The question is which of 9 crystals that contain oxygen has a band gap of 1.45 eV, within 0.10 eV. I calculate the band gap with LDA in Elk, one candidate at a time. Structural relaxation was done separately, with rev-vdW-DF2, before the calculations reported here.

The mean atomic mass of each candidate is known in advance, as listed here.

```
candidate          mean atomic mass (u)
SrO (P4/nmm)                      51.81
ZnO (rock salt)                   40.69
WO2 (P6_3/mmc)                    71.95
ZnO (zinc blende)                 40.69
CaSnO2 (P4mm)                     47.70
CdSnO2 (P4mm)                     65.78
ZnO (P6_3/mmc)                    40.69
MgPb3O4 (I4mm)                    88.74
BaO (P4/nmm)                      76.66
```

Earlier results for crystals that contain oxygen show that those with a higher mean atomic mass mostly have a larger band gap. I used this to guide the choice.

First run: SrO, giving 3.05 eV.

Above the target, so next comes ZnO (rock salt), whose mean atomic mass is lower at 40.69 u. It gives 0.80 eV.

The value lies below the target, which points to a higher mean atomic mass. The next candidate is CaSnO2, with 47.70 u, and it yields 1.42 eV.

The result meets the target value 1.45 eV, so this is the crystal I was looking for.